For Si (P6_3/mmc), the strain along [0001] under uniaxial stress is sought at which the volume per atom comes to 20.1 Å³, with a tolerance of 0.1 Å³. The runs are LDA calculations performed in GPAW 26.7.0. Calculations can be carried out only at 0, +0.8, +1.6 and +2.4 %.

The initial run is made at 0 % and yields 19.7 Å³. The current value is too low. It is known that stretching a crystal usually gives it more volume. The search therefore moves to +1.6 %, which yields 19.9 Å³. The change was in the right direction but insufficient, so the next run is made further on, at +2.4 %. It yields 20.1 Å³. The target, 20.1 Å³, is thus reached within the tolerance after three runs.